The question for this part of the work was at what pressure the density of Lu4Ti3O12 (R-3) comes to 8.50 g/cm³, within 0.04 g/cm³. We answered it with MACE-MPA-0 calculations in MACE. The set of settings we were able to run comprises 0, 4, 8 and 16 GPa and nothing else.

Our starting point was 0 GPa, where the calculation gave 8.01 g/cm³.

The value obtained so far was too low, and since pressure raises the density, the search moved to 8 GPa, which gave 8.48 g/cm³.

That is close enough to the target of 8.50 g/cm³, and no further runs were needed.